## Locating a crystal with a set minimum direct gap among crystals that contain tellurium

Task: find which of 12 crystals that contain tellurium has a minimum direct gap of 0.694 eV, within 0.050 eV. The minimum direct gap is calculated for one candidate at a time with rSCAN in GPAW. Relaxation of the structures had been done separately with r2SCAN+D3(BJ).

The mean atomic mass is already known for all candidates and is listed as follows.

```
candidate,structure,mean atomic mass (u)
GaTe,R3m,98.7
Ga2TeSe,P-6m2,86.5
Bi3SbTe4Se2,Pm,141.7
TeI2,rutile,127.1
WMoTe2Se2,P-6m2,115.5
Al8Te3Se3S2,Pm,56.2
Ga3In5Te8,P3m1,112.8
In2TeSe,P-6m2,109.1
Al2TeSe,P-6m2,65.1
In2TeSe,P6_3mc,109.1
Te2C,Pa-3,89.1
In8Te3Se3S2,Pm,100.1
```

In earlier results for crystals that contain tellurium, mean atomic masses and minimum direct gaps mostly moved in opposite directions: a higher mean atomic mass, a smaller minimum direct gap. This trend guides the selection here.

First candidate: In2TeSe (P-6m2). Calculated minimum direct gap: 0.364 eV. Since the result is below target, Te2C is chosen for its lower mean atomic mass of 89.1 u. It gives 1.535 eV. A straight line through the two latest points meets the target near a mean atomic mass of 103.5 u, so In8Te3Se3S2 (100.1 u) is chosen. Result: 0.670 eV. The search ends here with this crystal. Total: three runs.